Finding the biaxial strain in the (001) plane that gives ZnS (zinc blende) its target volume per atom

Goal: find the biaxial strain in the (001) plane at which the volume per atom of ZnS (zinc blende) reaches 20.34 Å³, within 0.02 Å³. We run PET-OMat-S calculations in UPET 0.3.1. The only settings we can calculate are -0.8, 0, +0.8 and +1.6 %.

First run at 0 %: 20.21 Å³. The value so far is too low. Since stretching a crystal usually gives it more volume, the next run moves to +0.8 %, which gives 20.34 Å³. The run at +0.8 % gives 20.34 Å³, which meets the target of 20.34 Å³. The search takes two runs.